# The ionisation energy we want: a search through films that contain magnesium

Which of 14 films that contain magnesium has an ionisation energy of 5.554 eV, to within 0.060 eV? I answer it with r2SCAN in VASP, one candidate after another. For the structures, I rely on relaxations done with PBEsol before the present calculations.

From earlier calculations, the candidates have the following values of band gap.

\begin{tabular}{lrrr}
\hline
candidate & crystal structure & film & band gap (eV) \\
\hline
Mg5SeS4(11-20) & R3m & 6.0 Å & 3.48 \\
MgSe(11-20) & wurtzite & 4.2 Å & 3.70 \\
MgCd3Ge4N8(010) & – & 14 Å, Mg at the surface & 1.48 \\
MgGeAs2(110) & I-42d & 8.4 Å & 1.05 \\
MgS2(11-20) & R-3m & 9.8 Å & 1.46 \\
MgZn2Cd2Te5(010) & Imm2 & 8.9 Å & 2.16 \\
MgGaInO4(11-20) & R3m & 8.4 Å & 2.32 \\
Mg2Sn(110) & antifluorite & 9.5 Å & 0.54 \\
MgO(001) & rock salt & 12.6 Å & 4.32 \\
Mg2ZnHg2Te5(010) & Cm & 4.5 Å & 2.29 \\
MgCd4Te3Se2(100) & I-4m2 & 4.5 Å & 2.25 \\
MgBeO2(11-20) & P3m1 & 13.5 Å & 4.03 \\
MgCdTe2(110) & I-42d & 11.4 Å & 2.43 \\
MgSiN2(11-20) & R3m & 9.2 Å & 1.97 \\
\hline
\end{tabular}

Among films that contain magnesium, a larger band gap mostly goes with a higher ionisation energy, according to earlier results. That guides which candidate I try.

For MgSiN2(11-20), the first candidate, the ionisation energy comes out at 4.853 eV.

The result falls short, so a crystal with a larger band gap comes next. For Mg5SeS4(11-20) (3.48 eV) I get 6.223 eV.

The linear estimate from the last two results points to a band gap of about 2.74 eV. MgCdTe2(110) is nearest among those left, with 2.43 eV, and comes out at 5.826 eV.

That is too high, so I take a crystal with a smaller band gap next: MgZn2Cd2Te5(010), whose band gap is 2.16 eV. It gives 5.560 eV.

This meets the target 5.554 eV within the tolerance, and the search ends with this crystal.